**On the strain along [0001] under uniaxial stress required for a given minimum direct gap in Al2O3 (R-3c)**

Using VASP and r2SCAN+D3(BJ), a series of runs was performed on Al2O3 (R-3c) to locate the strain along [0001] under uniaxial stress at which its minimum direct gap equals 7.29 eV within 0.01 eV. The setting may take the values -3, -2, -1 and 0 % and no others.

At -3 %, the initial calculation yields 7.18 eV. With the first run at the outermost setting and its value too low, only settings on the opposite side are left to consider. The next run, at -2 %, gives 7.23 eV.

A linear estimate from the last two results places the target near -0.8 %, so the next run is made at -1 %, yielding 7.27 eV. Continuing beyond the last setting to 0 % gives 7.29 eV, as the previous step had not gone far enough. At 0 %, the result of 7.29 eV is close enough to 7.29 eV, and the search is complete.